Thickness of a film with (110) faces as a control on the mean nearest-neighbour distance of WSiGe (I4mm)

The question here concerns WSiGe (I4mm): for what thickness of a film with (110) faces is its mean nearest-neighbour distance equal to 2.5687 Å, within 0.0010 Å? I address it with PBE, as implemented in GPAW 26.7.0. Calculations are available only at the following settings: 7, 9.3, 11.6 and 13.9 Å.

A first calculation at 7 Å yields 2.5533 Å. I began at one end of the range of settings, and the result there was too low. All remaining candidates lie on the opposite side, so the second run uses 11.6 Å. It gives 2.5683 Å. This lies within the tolerance of the target, so I end the search here, after two runs.